Which of 11 crystals of space group R3 has a Debye temperature of 825.94 K, within 10.00 K? Candidates are calculated one after another with SevenNet-l3i5 in SevenNet 0.13.0. For each candidate, the mean nearest-neighbour distance from previous calculations is shown in the table below.

| candidate | mean nearest-neighbour distance (Å) |
|---|---|
| HfTiGaCuO6 | 1.95 |
| Zn3TeO6 | 1.99 |
| ScTiRuBiO6 | 2.03 |
| Al5GaN6 | 1.91 |
| Al4GaBi3O12 | 1.98 |
| LuAl2GaO6 | 1.93 |
| Mg6Se5S | 2.54 |
| In2CdGeO6 | 2.02 |
| Al2CdGeO6 | 1.92 |
| LaScTiAlO6 | 2.00 |
| Al2Ga5BiO12 | 1.95 |

The choice is guided by a trend seen in earlier results for crystals of space group R3: as the mean nearest-neighbour distance rises, the Debye temperature mostly falls. For Al2CdGeO6, the first candidate, the Debye temperature comes out as 613.30 K. The result is too low. Al5GaN6, whose mean nearest-neighbour distance is smaller at 1.91 Å, follows and gives 820.61 K. The search among the crystals ends here, since this one fulfils the condition.